Task: pick out, from 10 crystals that contain silicon, one with a mean nearest-neighbour distance of 2.696 Å (within 0.030 Å). The mean nearest-neighbour distance comes from PBEsol runs in Quantum ESPRESSO 7.5, one crystal per run. The table below gives the known mean atomic mass of each candidate.

```
candidate         mean atomic mass (u)
Co6Si5Ge (Pmm2)                  47.22
ZrSi2O6 (C2)                     27.04
TiTaSi4 (Amm2)                   56.86
Cs2SiI3Cl3 (R3m)                 86.77
Zr3SiO8 (P-43m)                  35.81
BaSi6N8 (Imm2)                   27.86
NbSi3C4 (P3m1)                   28.15
Co4SiGe (Pmn2_1)                 56.07
ZrTiV2Si4 (Pmmm)                 44.16
Ti3VSi4 (Pmmm)                   38.36
```

Among crystals that contain silicon, a higher mean atomic mass mostly goes with a larger mean nearest-neighbour distance. We use this to choose the next candidate. Our first choice is TiTaSi4. The calculation gives 2.502 Å. This is below the target. Next comes Cs2SiI3Cl3, whose mean atomic mass is higher: 86.77 u. It gives 2.712 Å. That matches 2.696 Å. The search ends after two runs.